The aim is to find, among 10 crystals of four elements, one whose formation energy equals −1.46 eV/atom within 0.10 eV/atom. Candidates are calculated one at a time with r2SCAN, using GPAW 26.7.0. For each candidate, the mean atomic mass is available in advance, as listed below.

| candidate | structure | mean atomic mass (u) |
|---|---|---|
| Cd3HgTe2S2 | P3m1 | 107.1 |
| SrCaTi2O6 | Fm-3m | 31.9 |
| Mg2ZnCd3O6 | P2/m | 45.6 |
| HfTiSi3Ge | Cm | 63.9 |
| TiPdSiGe | Pmn2_1 | 63.8 |
| W3MoSi7Ge | Cm | 76.4 |
| Mg2Hg2Te3Se | Fmm2 | 113.9 |
| Ba2TiSnO6 | Pmm2 | 53.7 |
| ScCr2CuS4 | P4/mmm | 42.6 |
| InSnPS6 | R3 | 50.8 |

Earlier results for crystals of four elements show that those with a higher mean atomic mass mostly have a higher formation energy. This guides the choice of candidates.

For W3MoSi7Ge, the first candidate, the formation energy comes out as −0.28 eV/atom.

Being above the target, the result calls for a lower mean atomic mass. The next candidate, Mg2ZnCd3O6 at 45.6 u, gives −1.74 eV/atom.

A straight line through the two most recent results meets the target at a mean atomic mass near 51.5 u. The nearest remaining candidate, InSnPS6 with 50.8 u, gives −0.32 eV/atom.

The results indicate that the wanted crystal should have a mean atomic mass between 45.6 u and 50.8 u, in line with the rule used to select candidates. None of the candidates not yet computed lies in this range. The closest value obtained was −1.74 eV/atom, for Mg2ZnCd3O6, with −1.46 eV/atom as the target. The search comprised three runs in total.